Task: find the strain along [001] under uniaxial stress at which the uniaxial stress of ZnCd5SeS5 (P2) reaches 2.4 GPa within 0.2 GPa, using Stillinger-Weber calculations in LAMMPS. Runs can be made at -3, -1.5, +1.5 and +3 % only.

At +1.5 %: 1.3 GPa. So far the value is too low, and more stretching needs more tensile stress. This points to +3 %, giving 2.5 GPa. This is within the tolerance of the target, so the search ends.